Determination of the biaxial strain in the (0001) plane at which PtBi2 (P31m) attains a specified volume per atom

Calculations with PET-MAD-S 1.6 in UPET 0.3.1 are used to establish the biaxial strain in the (0001) plane that gives PtBi2 (P31m) a volume per atom of 26.351 Å³, to within 0.030 Å³. The available settings are restricted to -1.2, 0, +1.2 and +2.4 %.

At 0 %, a value of 26.572 Å³ is obtained.

The current value being too high, the next setting is taken on the side indicated by the fact that stretching a crystal usually gives it more volume. At -1.2 %, 26.334 Å³ is found.

The tolerance is met, and no further runs are needed. In all, two runs were made.

The exact target, 26.351 Å³, corresponds to about -1.11 % when the runs are interpolated.